# Locating the share of As replaced by Sb at which GaAl3As4 (Amm2) attains a required volume per atom

This section describes a search for the share of As replaced by Sb at which the calculated volume per atom of GaAl3As4 (Amm2) equals 24.621 Å³ within 0.300 Å³. All runs used r2SCAN as implemented in VASP 6.6.1. Runs are available at 0, 25, 50, 75 and 100 % and at no other settings.

Starting at 50 %, we obtain 26.002 Å³. The value exceeds the target. To establish the direction of change, we ran a second calculation at 100 %, which yields 29.387 Å³. A straight line through the last two runs reaches the target at about 30 %. The nearest available setting is 25 %, which gives 24.479 Å³. This meets the target within the tolerance, and the search is therefore complete.

All runs described above are summarised below, in the order in which they were performed.

```
share replaced (%)  volume per atom (Å³)
50                                26.002
100                               29.387
25                                24.479
```